## Finding the share of S replaced by Se that gives CdS (zinc blende) the wanted band gap

To find at which share of S replaced by Se the band gap of CdS (zinc blende) comes to 1.00 eV, within 0.03 eV, we ran calculations with WC in SIESTA 5.4.2. Only the settings 0, 25, 50, 75 and 100 % can be used for the calculations.

Starting at 75 %, the calculation gives 0.71 eV. The value is below the target. With only one run it is not yet clear which direction raises it, so the next run is at 25 %, which gives 0.99 eV. The value falls within the tolerance of the target, which completes the search in two runs.